Finding the biaxial strain in the (11-20) plane that gives AlInSbP (P3m1) a target mean nearest-neighbour distance

The question here is at which biaxial strain in the (11-20) plane the mean nearest-neighbour distance of AlInSbP (P3m1) reaches 2.5365 Å, within 0.0040 Å, and we answer it with PET-MAD-S 1.6 calculations in UPET 0.3.1. Only the settings -3, -2, -1 and 0 % are available for runs, so the search is limited to these.

The search begins at −1 %, where the value is 2.5438 Å. Our current value is too high. Physics points the way here: stretching a crystal usually moves its atoms apart. Following that, we moved to −2 % and obtained 2.5260 Å. We have to stop here without a match. The settings −2 % and −1 % sit next to each other, and their results bracket the target of 2.5365 Å, but both miss it by more than the tolerance allows. The better one is −1 %, at 2.5438 Å, and a straight line between them crosses the target near −1.4 %.